## Finding a crystal with a given work function among films that contain tin

The task is to find, among 13 films that contain tin, a crystal whose work function is 4.466 eV within 0.030 eV. We use PBEsol in GPAW 26.7.0 and calculate one candidate after the other. The following table shows the mean nearest-neighbour distance for all candidates, known from earlier calculations.

```
candidate         crystal structure                     film  mean nearest-neighbour distance (Å)
Cu3Sn(0001)                P6_3/mmc                    4.3 Å                                 2.59
BaSn5(11-20)                 P6/mmm                    8.0 Å                                 3.16
AlCu2Sn2(0001)                    –  13 Å, Al at the surface                                 2.60
AuPdSn8(010)                   C222                   17.4 Å                                 2.77
NiCuAgSn(110)                 F-43m                    6.5 Å                                 2.61
Si2Ge2SnC(100)                 Imm2                    5.4 Å                                 2.17
SnP(100)                       I4mm                   11.5 Å                                 2.59
LiAlSnAs2(11-20)                  –   8 Å, Al at the surface                                 2.59
GaSnTe2(110)                 P4/mmm                   15.2 Å                                 2.96
InAuSn2(110)                 P4/mmm                    7.3 Å                                 2.99
GaSn2Pb2(100)                  P2/c                   18.3 Å                                 2.90
RhSn(001)                     P2_13                   10.3 Å                                 2.64
CdSnAs2(11-20)                 R-3m                    7.9 Å                                 2.71
```

Earlier results tell us something useful here: among films that contain tin, the work function is mostly smaller when the mean nearest-neighbour distance is larger. The choice of candidates follows this trend. First we calculate SnP(100) and obtain 4.735 eV. The value is too high, so we choose AuPdSn8(010), which has a larger mean nearest-neighbour distance of 2.77 Å. The calculation gives 4.062 eV. Drawing a straight line through the last two points, we expect the target at a mean nearest-neighbour distance of about 2.66 Å. We pick RhSn(001), whose mean nearest-neighbour distance of 2.64 Å is nearest, and get 4.486 eV. That meets the target of 4.466 eV within the tolerance, so this is the crystal we wanted.